### Screening crystals of the NiAs type by Fermi velocity

Which of 9 crystals of the NiAs type has a Fermi velocity of 6.456 ×10⁵ m/s, within 0.200 ×10⁵ m/s? To find out, I calculated the Fermi velocity with r2SCAN in VASP 6.6.1 for one candidate after another. All structures come from an earlier relaxation with PBEsol, and I used them as they were.

The table below gives the known mean atomic mass of every candidate.

| candidate | mean atomic mass (u) |
|---|---|
| AgSb | 114.8 |
| NiAs | 66.8 |
| NiBi | 133.8 |
| LuSe | 127.0 |
| CuIr | 127.9 |
| TiS | 40.0 |
| CoSn | 88.8 |
| VP | 41.0 |
| CoCu | 61.2 |

Earlier results show that, among crystals of the NiAs type, a higher mean atomic mass mostly goes with a higher Fermi velocity. This guided which candidate I tried next.

I started with CoCu, whose Fermi velocity came out as 5.256 ×10⁵ m/s.

The result was below the target, so the next run was CoSn, with its higher mean atomic mass of 88.8 u. It gave 3.659 ×10⁵ m/s.

With CoSn the value moved away from the target, which the rule of thumb did not predict. The mean atomic mass is not the whole story, and I continued. To bring the value up, I turned to a crystal with a higher mean atomic mass. That was NiBi, at 133.8 u, which gave 6.550 ×10⁵ m/s.

This crystal is the one I was looking for, so the search ends here.